**Minimum direct gap screening of films that contain beryllium against a target value**

This section searches 12 films that contain beryllium for one with a minimum direct gap of 6.983 eV within 0.200 eV. Each candidate's minimum direct gap is calculated in turn with r2SCAN, using VASP. Earlier calculations give the following values of mean nearest-neighbour distance for the candidates.

```
candidate          crystal structure    film  mean nearest-neighbour distance (Å)
Zn2BeSeS2(010)                  Imm2  11.1 Å                                2.189
BeO(001)                    P4_2/mnm  13.4 Å                                1.589
MgBeHgS3(11-20)                 P3m1   3.9 Å                                2.202
ZnBeHgTe3(010)                    Cm   6.4 Å                                2.515
Zn2BeS3(11-20)                  P3m1   3.7 Å                                2.128
BeCd4Te3Se2(010)                  Cm   8.7 Å                                2.534
CaBe2As2(11-20)                P-3m1   7.7 Å                                2.368
BeF2(10-11)                   P6_222  10.0 Å                                1.501
ZnBeCdSe3(11-20)                P3m1   4.0 Å                                2.299
MgBeSe2(11-20)                  P3m1   9.7 Å                                2.287
Be4CdSe2S3(11-20)                R3m   3.6 Å                                2.077
Zn2BeTeS2(010)                  Imm2   3.9 Å                                2.217
```

The choice is guided by earlier results for films that contain beryllium, in which a larger mean nearest-neighbour distance usually accompanies a smaller minimum direct gap.

1. A first calculation, for Zn2BeS3(11-20), returns 3.945 eV.
2. Since the result is below the target, BeF2(10-11) is chosen next for its smaller mean nearest-neighbour distance of 1.501 Å. Its result is 7.061 eV.

This crystal is therefore the one being looked for.